**A search among crystals that contain beryllium for a chosen longitudinal speed of sound**

The question was which of 13 crystals that contain beryllium had a longitudinal speed of sound of 6.65 km/s, within 0.10 km/s. The longitudinal speed of sound was calculated with SevenNet-0 in SevenNet 0.13.0, one candidate at a time.

For each candidate, the volume per atom was available from previous calculations, as the table shows.

```
candidate   structure  volume per atom (Å³)
Be3HgSe2S2       P3m1                  18.8
Zn2Be2SeS3       P3m1                  18.2
BeFeNi2        P4/mmm                  10.2
Be4Te3O         P-43m                  17.5
Be7HgTe2S6       P3m1                  17.7
BeCu3S4         P-43m                  17.0
BeGeN2          I-42d                   9.4
Be2AlNi3        P-3m1                  10.0
BeNiPt2        P4/mmm                  12.8
CsNaBeF4         P6_3                  18.7
ZnBeS2          I-42d                  17.1
Be7HgTe8           Pm                  24.2
BeFeCoSi        F-43m                   9.7
```

For crystals that contain beryllium, earlier work had found that the longitudinal speed of sound tended to be lower when the volume per atom was larger. This served as a guide in choosing candidates.

The search began with Be7HgTe8, which gave 3.65 km/s.

The result fell short of the target, and a candidate with a smaller volume per atom was chosen, BeNiPt2 at 12.8 Å³. This gave 4.60 km/s.

Since the result was too low, the search moved to BeFeCoSi, a crystal with a smaller volume per atom of 9.7 Å³. Its value was 6.67 km/s.

With this, the crystal in question had been found, and the search concluded.